We searched for the biaxial strain in the (0001) plane that brings the minimum direct gap of Ca3WO6 (R-3) to 3.565 eV within 0.008 eV, calculating each setting with r2SCAN+rVV10 in VASP 6.6.1. Before the calculations, the structures were relaxed with a different method, r2SCAN. Calculations are available only at -2, -1, 0, +1 and +2 %, so the answer is limited to these settings.

A first calculation at 0 % yields 3.647 eV. As the result is too high and the direction is not yet known, a second run at +1 % followed, giving 3.604 eV. The last two runs, joined by a straight line, suggest roughly +1.9 %, and the nearest setting we could use, +2 %, yields 3.560 eV. This is within the tolerance, which ends the search after three runs.